**Controlling the density of states near the Fermi level of MoSi2 (I4/mmm) by thickness of a film with (001) faces**

The question is at which thickness of a film with (001) faces the density of states near the Fermi level of MoSi2 (I4/mmm) reaches 0.489 states/eV per atom, within 0.050 states/eV per atom. Calculations with vdW-DF-cx in VASP answer it. The calculations rest on structures relaxed earlier with PBEsol. Calculations are available only at 3.9, 7.8, 11.7 and 15.6 Å, so the answer must be chosen from these settings.

In the first run, at 3.9 Å, the value obtained is 1.266 states/eV per atom. A value above the target at the extreme first setting leaves only the settings on one side. Of these, 7.8 Å comes next and yields 0.466 states/eV per atom. The target of 0.489 states/eV per atom is thereby reached within the tolerance, after two runs in total.